The Sommerfeld coefficient of crystals that contain molybdenum: a search for a set value

Which of 13 crystals that contain molybdenum has a Sommerfeld coefficient of 2.3 mJ/(K²·mol of atoms), within 0.1 mJ/(K²·mol of atoms)? We calculate the Sommerfeld coefficient for one candidate at a time, with PBEsol+DMFT in w2dynamics. The atomic positions and cells had been relaxed with r2SCAN before these runs. The calculations assume a paramagnet at 600 K.

The table shows the maximum instantaneous d-shell moment for each candidate. These values come from earlier calculations.

| candidate | structure | max. instantaneous moment of a d shell (μB) |
|---|---|---|
| RhMo3 | Pm-3n | 1.78 |
| NbMo | Cmmm | 1.76 |
| Mo6As5P | P-62m | 1.74 |
| MoP | NiAs type | 1.72 |
| Pt2WMo | P4/mmm | 1.77 |
| MoAs | WC type | 1.75 |
| MoP2 | C2/m | 1.71 |
| NbMoAs4 | P2/c | 1.76 |
| WMoSi2Ge2 | Amm2 | 1.68 |
| Mo2AsC | Pmm2 | 1.76 |
| GaMo2C | R3m | 1.75 |
| MoGe2 | P6_222 | 1.73 |
| MoAs2 | C2/m | 1.75 |

Among crystals that contain molybdenum, a larger maximum instantaneous d-shell moment mostly goes with a larger Sommerfeld coefficient. Earlier results show this. It guides our choice.

The search begins with MoAs2, which gives 0.9 mJ/(K²·mol of atoms). This is too low. So we pick a crystal with a larger maximum instantaneous d-shell moment: RhMo3, with 1.78 μB. It gives 3.8 mJ/(K²·mol of atoms). This lies above the target. So we move to a smaller maximum instantaneous d-shell moment. NbMo has 1.76 μB and gives 1.6 mJ/(K²·mol of atoms). A linear estimate through the two most recent results gives a maximum instantaneous d-shell moment of about 1.77 μB. Of the candidates still available, Pt2WMo lies nearest at 1.77 μB, and its result is 2.1 mJ/(K²·mol of atoms). The search is over, and it found nothing. By the results and the search rule, the maximum instantaneous d-shell moment of the wanted crystal should be between 1.77 μB and 1.78 μB. No untried candidate has a value there. The best result was that of Pt2WMo, which gave 2.1 mJ/(K²·mol of atoms).